### Finding the biaxial strain in the (001) plane that gives WMo2S6 (Cm) the wanted band gap

This search looks for the biaxial strain in the (001) plane that brings the band gap of WMo2S6 (Cm) to 0.697 eV, within 0.020 eV, using PBE+D3(BJ) in VASP 6.6.1. The settings open to us are limited to -1.5, 0, +1.5 and +3 %.

At 0 % the result is 0.837 eV.
That is too high, and one run does not show which way to go, so a second run is made at -1.5 %. It gives 0.874 eV.
Wrong direction. Going to the other side, to +3 %, gives 0.448 eV.
Target bracketed by 0 % and +3 %. Next run at +1.5 %, between them: 0.691 eV.
The search ends with this run, as the result lies within the tolerance.
By interpolation between the runs, the setting for exactly 0.697 eV is about +1.44 %.

Table of these runs, chronological:

| strain (%) | band gap (eV) |
|---|---|
| 0 | 0.837 |
| -1.5 | 0.874 |
| 3 | 0.448 |
| 1.5 | 0.691 |